**Matching a wanted ionisation energy within films with (11-20) faces**

Which of 14 films with (11-20) faces has an ionisation energy of 4.432 eV, within 0.090 eV? The ionisation energy is calculated with PBE in GPAW 26.7.0, one candidate at a time.

For each candidate, the band gap is known from earlier work. The table collects these results.

| candidate | crystal structure | film | band gap (eV) |
|---|---|---|---|
| CrAuO2(11-20) | R-3m | 9.1 Å | 0.4 |
| Ge2SnTe2Se(11-20) | P3m1 | 8.4 Å | 0.7 |
| Al2InP2N(11-20) | P3m1 | 3.7 Å | 2.1 |
| HgZnTe2(11-20) | P3m1 | 6.8 Å | 1.5 |
| In3Sb2P(11-20) | P3m1 | 6.8 Å | 0.5 |
| TiSiC2(11-20) | R3m | 9.6 Å | 0.8 |
| AlInBAs3(11-20) | P3m1 | 3.9 Å | 1.5 |
| PdTeSe(11-20) | P3m1 | 4.0 Å | 0.4 |
| GaInSbAs(11-20) | P3m1 | 6.5 Å | 0.5 |
| YAlO3(11-20) | – | 11 Å, O at the surface | 4.0 |
| Cd3Hg3Te2Se4(11-20) | – | 7 Å, Se at the surface | 0.8 |
| CaMg2Bi2(11-20) | P-3m1 | 9.6 Å | 0.7 |
| Al2GaP3(11-20) | P3m1 | 5.8 Å | 0.5 |
| BaSrF4(11-20) | R-3m | 8.6 Å | 5.5 |

In earlier results for films with (11-20) faces, the band gap and the ionisation energy mostly rise together. A larger band gap thus points to a higher ionisation energy. This guides the choice.

For Cd3Hg3Te2Se4(11-20), the first candidate, the ionisation energy is 5.459 eV.

The result is too high. We turn to a smaller band gap and choose CrAuO2(11-20) (0.4 eV). It yields 4.370 eV.

The crystal matches the target within the tolerance. The search ends.